Target: a density of states near the Fermi level of 0.599 states/eV per atom for Tl4Pt (Im-3m), within 0.004 states/eV per atom. To get there, the pressure is changed and each run is calculated in GPAW with r2SCAN. Runs can be done only at 0, 1, 2, 3 and 4 GPa.

First run at 0 GPa: 0.626 states/eV per atom. Too high on the first run, which already used an extreme setting. The remaining choices all lie on one side. Trying 2 GPa: 0.577 states/eV per atom. On a linear estimate the target lies at about 1.1 GPa. The closest setting that can be run is 1 GPa: 0.600 states/eV per atom. That is within the tolerance of the target, so the search stops here.